Finding a crystal with the wanted shear modulus among crystals of space group Amm2 that contain phosphorus

Which of these 14 crystals of space group Amm2 that contain phosphorus has a shear modulus of 38 GPa, within 3 GPa? I calculated the shear modulus with PBEsol in VASP 6.6.1, one candidate at a time.

From earlier calculations I have the mean nearest-neighbour distance for every candidate:

```
candidate   mean nearest-neighbour distance (Å)
GaIn3P4                                  2.4526
Al2B2AsP3                                2.1238
VIn2PO8                                  1.7045
Al2Ga2AsP3                               2.3720
B4SbP3                                   1.9865
ZrPN3                                    1.7345
HfPN3                                    1.7286
TiPN3                                    1.6992
Al3InAs3P                                2.4335
Al2Ga2As3P                               2.4119
Al4AsP3                                  2.3793
B4BiP3                                   1.9945
In4As3P                                  2.5949
Al2In2SbP3                               2.4675
```

Earlier results for crystals of space group Amm2 that contain phosphorus show that those with a larger mean nearest-neighbour distance mostly have a lower shear modulus. I used this to guide the choice.

1. The first candidate is B4BiP3, and its shear modulus comes out as 113 GPa.
2. That is too high, so next is a crystal with a larger mean nearest-neighbour distance: In4As3P, with 2.5949 Å. It gives 27 GPa.
3. From a linear estimate over the last two runs, the mean nearest-neighbour distance should be about 2.5181 Å. The closest remaining candidate is Al2In2SbP3 at 2.4675 Å, which gives 33 GPa.
4. By a straight line through the two latest results, the target lies near a mean nearest-neighbour distance of 2.3613 Å. So next is Al2Ga2AsP3, at 2.3720 Å: 47 GPa.
5. Linear estimate: mean nearest-neighbour distance of about 2.4334 Å. Nearest candidate left: Al3InAs3P (2.4335 Å), result 37 GPa.

This crystal fits the target within the tolerance, and I stopped the search after five runs.